At what biaxial strain in the (001) plane does the mean nearest-neighbour distance of GeSnO4 (Cmmm) reach 1.958 Å, within 0.001 Å? Calculations with MACE-MPA-0 in MACE are used to answer this. Calculations are available at the following settings only: -0.75, 0, +0.75 and +1.5 %.

At -0.75 %, the starting point, the result is 1.944 Å.

The last value was too low, and stretching a crystal usually moves its atoms apart. Accordingly, +0.75 % is tried next and yields 1.957 Å.

That result lies within the tolerance, and the search is complete.